Density of TaC (rock salt) as a function of pressure

The question is this. At what pressure does the density of TaC (rock salt) reach 14.62 g/cm³, within 0.02 g/cm³? We answer it with PBEsol calculations in VASP 6.6.1. The available settings are 0, 2, 4, 6 and 8 GPa. No others can be run.

The first run is at 4 GPa. It gives 14.78 g/cm³. The result so far is too high. Physics gives a guide here: pressure raises the density. Following it, we choose 2 GPa and obtain 14.69 g/cm³. A straight line through the last two runs reaches the target at about 0.4 GPa. The nearest setting available is 0 GPa. It gives 14.61 g/cm³. That is close enough to 14.62 g/cm³. The search stops after three runs.